**Which of the crystals that contain lead has the elastic constant C11 we want**

We search 12 crystals that contain lead for an elastic constant C11 of 73 GPa, within 10 GPa, calculating one candidate at a time with SevenNet-l3i5 in SevenNet. Earlier calculations already give the formation energy of each candidate, so we list them here.

\begin{tabular}{lrr}
\hline
candidate & structure & formation energy (eV/atom) \\
\hline
TiAl2PbO6 & P-3m1 & -2.3560 \\
LaAl2Pb2 & P-3m1 & -0.0977 \\
HfTiPb2O6 & P4/mmm & -2.4075 \\
SrPbSb4O12 & P-31m & -1.6794 \\
HfAl2PbO6 & P-3m1 & -2.5430 \\
ZnCu2PbO4 & P-3m1 & -0.6924 \\
ZrAl2PbO6 & P-3m1 & -2.4833 \\
TaAlPb2O6 & P4/mmm & -2.1975 \\
SrTi2PbO6 & Fm-3m & -2.7164 \\
SrHf2PbO6 & P4/mmm & -2.9533 \\
CsPbIF2 & P4/mmm & -1.9682 \\
Pt3Pb & Cu3Au type & -0.1021 \\
\hline
\end{tabular}

Here the formation energy helps us. For crystals that contain lead, earlier results show that a higher formation energy mostly means a lower elastic constant C11, so we pick candidates accordingly.

We start with SrPbSb4O12, and its elastic constant C11 comes out at 204 GPa.

That is too high, so we pick a crystal with a higher formation energy: Pt3Pb, at -0.1021 eV/atom, which gives 215 GPa.

The rule of thumb fails for Pt3Pb, whose result moves away from the target. We note that formation energy isn't all that counts and keep going. Since we're above the target, we try LaAl2Pb2, with its higher formation energy of -0.0977 eV/atom. It gives 71 GPa.

Here we find it: this is the crystal we are after.